### Selecting from crystals that contain sulfur by linear thermal expansion coefficient at 300 K

Among 12 crystals that contain sulfur, one with a linear thermal expansion coefficient at 300 K of 26.62 ×10⁻⁶/K (tolerance 0.80 ×10⁻⁶/K) is sought. Candidates are calculated one after the other with PBE in Quantum ESPRESSO 7.5.

Earlier calculations provide the bulk modulus for every candidate, as summarised below.

| candidate | bulk modulus (GPa) |
|---|---|
| Sc4SN3 (Pm-3m) | 162.90 |
| LaS (rock salt) | 80.09 |
| BeS (zinc blende) | 93.17 |
| NaLiS (half-Heusler) | 32.98 |
| Na2S (antifluorite) | 27.98 |
| BaS (rock salt) | 41.89 |
| ScS (rock salt) | 99.85 |
| CaPbS2 (P4/mmm) | 55.04 |
| SrS (rock salt) | 48.67 |
| Li2S (antifluorite) | 40.66 |
| YS (rock salt) | 94.60 |
| BeS (wurtzite) | 93.17 |

For crystals that contain sulfur, previous results indicate that the linear thermal expansion coefficient at 300 K is mostly smaller where the bulk modulus is higher. This trend is used to choose candidates.

For Li2S, the first crystal calculated, the result is 23.55 ×10⁻⁶/K.

The result lies below the target. We therefore move to a lower bulk modulus and calculate Na2S (27.98 GPa), which yields 27.02 ×10⁻⁶/K.

The search is complete after two runs, with this crystal as the result.